The phonon-limited hole mobility at 300 K in the strained plane of ZnSiN2 (R3m) is to be brought to 11.6 cm²/(V s) (tolerance 1.0 cm²/(V s)) by varying the biaxial strain in the (11-20) plane. Each run uses PBEsol in Quantum ESPRESSO. For the mobility, the bands were fitted to HSE06 in VASP, and the electron–phonon couplings come from a GGA in Quantum ESPRESSO. Settings that can be run are limited to 0, +1.5, +3 and +4.5 %.

Run 1, at 0 %, gives 41.1 cm²/(V s). The starting setting was the end of the available range, and its value was too high. The search can move in one direction only. Next: +1.5 %, giving 22.8 cm²/(V s). A linear estimate gives about +2.4 %. Run at +3 %, nearest possible: 16.9 cm²/(V s). A straight line through the last two runs reaches the target at about +4.3 %. Nearest available setting +4.5 %: 11.7 cm²/(V s). That meets the target 11.6 cm²/(V s) within tolerance. Search stopped after four runs.

Below is a list of each run from first to last.

| strain (%) | phonon-limited hole mobility at 300 K in the strained plane (cm²/(V s)) |
|---|---|
| 0 | 41.1 |
| 1.5 | 22.8 |
| 3 | 16.9 |
| 4.5 | 11.7 |